The target is a mean nearest-neighbour distance of 2.6171 Å for GeSnS2 (Cm), with a tolerance of 0.0020 Å. The setting varied is biaxial strain in the (001) plane, and each point is calculated with LDA in GPAW 26.7.0. Only -0.75, 0, +0.75 and +1.5 % can be used as settings for the runs.

A first calculation at 0 % returns 2.6269 Å.
The result is above the target. A run at +1.5 % shows which way to move, giving 2.6047 Å.
A straight line through the last two runs reaches the target at about +0.66 %. The nearest available setting is +0.75 %, which gives 2.6162 Å.
This meets the target within the tolerance, which ends the search.